The aim is to find the share of Ni replaced by In that brings the maximum atomic spin moment of NiBr2 (R-3m) to 1.340 μB within 0.006 μB, using PBE+D3(BJ) calculations performed in GPAW. The available runs are restricted to the settings 0, 8.33, 14.29 and 25 %.

The first run, at 8.33 %, gives 1.387 μB. The value is too high, but one run alone does not indicate the direction of change, so a second run follows at 25 %, giving 1.275 μB. From the last two runs, a linear estimate puts the target at approximately 15.3 %. The next run is therefore at 14.29 %, the nearest setting available, and gives 1.341 μB. This lies within the tolerance, and the search is complete after three runs.